### Pressure and the lattice parameter a of Al2GaSb2As (Imm2)

Calculations with PBEsol, performed in Quantum ESPRESSO 7.5, are used to determine the pressure at which Al2GaSb2As (Imm2) attains a lattice parameter a of 4.17 Å, within 0.01 Å. The setting can take only the values 0, 1.5, 3, 4.5 and 6 GPa, and no others are available for calculation.

Starting at 0 GPa, the calculation gives 4.24 Å.

At this stage the result was too high. It is known that pressure usually shortens the lattice parameters. Accordingly, the search moved to 3 GPa, where the calculated value was 4.17 Å.

This satisfies the tolerance. In total the search comprised two runs.